# Tuning the volume per atom of WS2 (R3m) by strain along [11-20] under uniaxial stress

Which strain along [11-20] under uniaxial stress gives WS2 (R3m) a volume per atom of 17.77 Å³, within 0.02 Å³? Runs with MACE-MPA-0+D3(BJ) in MACE 0.3.16 settle it. Runs are possible only at the following settings: -1.6, -0.8, 0, +0.8 and +1.6 %.

The first run, at +1.6 %, gives 17.86 Å³.

The value so far is too high. Since stretching a crystal usually gives it more volume, the next setting is 0 %. It gives 17.67 Å³.

A straight line through the two latest runs points to about +0.84 %. The run at +0.8 %, closest to it, gives 17.77 Å³.

The result lies within the tolerance, so no further run is needed.